## A screen of crystals that contain strontium for a chosen minimum direct gap

The task is to find, among 12 crystals that contain strontium, a crystal whose minimum direct gap is 5.705 eV, within 0.100 eV. Each candidate is calculated in turn with HSE06@PBE as implemented in GPAW. The geometries were taken from a preceding relaxation with PBEsol. The mean atomic mass of each candidate is already known and is listed below.

```
candidate     structure  mean atomic mass (u)
BaSrPI              R3m                  95.7
SrCd2F6           P-3m1                  47.4
Sr3Nb4Pb3S16       C2/m                  68.0
Sr2CaMoO6         Fm-3m                  40.7
BaSr3F8            C2/m                  46.0
Sr2Zr7O16           R-3                  42.8
BaSrIN              R3m                  91.5
SrZnSi2O6          C2/c                  30.5
Na4SrSe2I2       P4/mmm                  65.7
Sr4Te3Se          Pm-3m                 101.5
Sr2HfPbO6        P4/mmm                  65.7
SrCaZr2O6         I-42m                  40.6
```

The choice of the next candidate follows a tendency seen in earlier results for crystals that contain strontium, where a higher mean atomic mass mostly goes with a smaller minimum direct gap.

1. Starting with Sr3Nb4Pb3S16, we obtain a minimum direct gap of 2.637 eV.
2. This is too low, so a crystal with a lower mean atomic mass comes next: SrZnSi2O6, whose mean atomic mass is 30.5 u. It gives 6.248 eV.
3. From the last two results, a linear estimate suggests a mean atomic mass of about 36.1 u. We therefore calculate SrCaZr2O6, whose mean atomic mass of 40.6 u is the closest left, and obtain 5.727 eV.

This crystal is therefore the one that was sought, and the search ends after three runs.